This section determines the biaxial strain in the plane normal to [001] at which Ba2TaBiO6 (C2/m) has a shortest interatomic distance of 1.992 Å, to within 0.001 Å, using PBEsol calculations in the unnamed plane-wave code. I could run the calculations only at the following settings: -4.87, -3.44, -0.48 and 0 %.

The first run, at 0 %, gave 1.994 Å.

The last result was too high, and because stretching a crystal usually moves its atoms apart, the following run used -0.48 %. It returned 1.992 Å.

This is within the tolerance, so the search ended there after two runs.